**Matching a wanted maximum gap near the Fermi level among point defects in crystals that contain tellurium**

We look for a crystal among 8 point defects in crystals that contain tellurium with a maximum gap near the Fermi level of 0.396 eV, to within 0.020 eV. Each run covers one candidate, with PBEsol in SIESTA 5.4.2.

Known distance to the site's neighbours of the candidates, from earlier calculations:

| candidate | crystal structure | defect | mean distance to neighbours (Å) |
|---|---|---|---|
| ZnCdTe2 | R3m | 6.25% I | 2.9678 |
| Zn4Te2SeS | P3m1 | Cd-doped, cell of 32 atoms | 2.6497 |
| Zn2TeS | P3m1 | 6.25% Al | 2.6311 |
| Ge2Sn2Te3Se | Cm | 8.33% Br | 3.1344 |
| Zn5CdTe6 | Cm | 10% Li | 2.6371 |
| Zn2Cd2TeSe3 | P3m1 | 12.5% Al | 2.5299 |
| Cd2TeSe | P-4m2 | 12.5% Sb | 2.7409 |
| Pb2TeS | R-3m | 14.3% As | 3.0168 |

For point defects in crystals that contain tellurium, earlier results link a larger distance to the site's neighbours mostly to a smaller maximum gap near the Fermi level. The next candidate is chosen accordingly.

Starting with Zn5CdTe6 with 10% Li, we obtain a maximum gap near the Fermi level of 1.386 eV.

The result is above the target, so the next candidate has a larger distance to the site's neighbours. Ge2Sn2Te3Se with 8.33% Br, at 3.1344 Å, gives 0.250 eV.

A straight line through the last two results meets the target at a distance to the site's neighbours of about 3.0705 Å, so we calculate Pb2TeS with 14.3% As, the nearest remaining at 3.0168 Å, and get 0.453 eV.

The search has ended without a match. The results so far and the search rule put the wanted distance to the site's neighbours between 3.0168 Å and 3.1344 Å, but no untried candidate falls in that range. The closest result came from Pb2TeS with 14.3% As, with 0.453 eV.